The lattice parameter a of Be5Au (F-43m) depends on the share of Be replaced by Si. The setting at which it reaches 6.1369 Å, within 0.0080 Å, is located here by calculations with WC in SIESTA. The available settings are restricted to 0, 2.5, 5 and 20 %, and no intermediate values can be computed.

Starting at 20 %, one obtains 6.4103 Å. The search began at a setting at the edge of the range, where the value proved too high. This leaves settings on a single side, of which 5 % comes next. Its result is 6.1510 Å. Proceeding further in the same direction, the next run is made at 2.5 %. It gives 6.1109 Å. Between the adjacent settings 2.5 % and 5 % the result passes the target of 6.1369 Å, yet neither falls within the tolerance. Interpolating linearly gives about 4.1 % as the point where the target would be reached. Of the two, 5 % comes closest, at 6.1510 Å.